My aim was to find a crystal among 12 crystals that contain cadmium with a formation energy of -2.0027 eV/atom, allowing a deviation of 0.0500 eV/atom. Each candidate was calculated separately with r2SCAN in VASP 6.6.1. Earlier calculations give the mean nearest-neighbour distance for every candidate. I list them below.

```
candidate,structure,mean nearest-neighbour distance (Å)
ZnCdTe2,P4/mmm,2.964
ZnCd2HgSe4,P3m1,2.586
ZnCd3TeSe2S,Pm,2.532
CdHg5Se6,P1,2.527
LuY2Cd3,P-3m1,3.187
MgCd2SeS2,Imm2,2.497
CdPbTe2,R3m,2.914
Zn2Cd4Se3S3,P3m1,2.485
MgCd7Se8,P3m1,2.641
MgCd2CoO4,P3m1,2.037
Cd4TeSe3,Cm,2.676
MgCdO2,R3m,2.022
```

My choice was guided by a trend in earlier results for crystals that contain cadmium: those with a larger mean nearest-neighbour distance mostly also have a higher formation energy.

I began the search with ZnCd2HgSe4 and obtained -0.6215 eV/atom. Since the result was above the target, I moved to a smaller mean nearest-neighbour distance and tried MgCdO2 (2.022 Å), which gave -1.9915 eV/atom. I took this crystal as the answer, having made two runs.